Which of 11 crystals of four elements has a minimum direct gap of 1.854 eV, within 0.080 eV? Candidates are calculated one by one with LDA in SIESTA.

Candidates and their mean nearest-neighbour distance, from earlier calculations:

<table>
<tr><th>candidate</th><th>mean nearest-neighbour distance (Å)</th></tr>
<tr><td>ScGaIn2N4 (R3m)</td><td>2.224</td></tr>
<tr><td>Sr2HfTiO6 (Fm-3m)</td><td>2.116</td></tr>
<tr><td>Zn5TeSe2S2 (R3m)</td><td>2.386</td></tr>
<tr><td>Zn3HgPbS5 (R3m)</td><td>2.397</td></tr>
<tr><td>LiBiSCl2 (Cmcm)</td><td>2.510</td></tr>
<tr><td>GaAg2BiO4 (P-3m1)</td><td>2.080</td></tr>
<tr><td>Al3GaSb3As (Cm)</td><td>2.554</td></tr>
<tr><td>Sc2AlInN4 (P2/m)</td><td>2.164</td></tr>
<tr><td>BiSbTeSe2 (R3m)</td><td>2.912</td></tr>
<tr><td>ZnCd3Te3Se (R3m)</td><td>2.660</td></tr>
<tr><td>Na2TaNbO6 (P4/mmm)</td><td>2.119</td></tr>
</table>

Among crystals of four elements, those with a larger mean nearest-neighbour distance mostly have a smaller minimum direct gap, according to earlier results. The choice follows that. A first run on Sr2HfTiO6 returns a minimum direct gap of 2.485 eV. Above target, so Zn5TeSe2S2 is chosen for its larger mean nearest-neighbour distance of 2.386 Å. It yields 0.348 eV. Linear estimate from the last two results: a mean nearest-neighbour distance near 2.196 Å. Of the remaining candidates, ScGaIn2N4, at 2.224 Å, comes nearest. Result: 1.443 eV. The last two points suggest, on a straight line, a mean nearest-neighbour distance of about 2.163 Å. With 2.164 Å, Sc2AlInN4 is the closest remaining choice, giving 1.411 eV. The result for Sc2AlInN4 moved away from the target, against the rule of thumb. Mean nearest-neighbour distance is not all that counts. To bring the value up, the next candidate has a smaller mean nearest-neighbour distance: Na2TaNbO6 (2.119 Å). It returns 1.903 eV. Done in five runs: this crystal is the one that was looked for.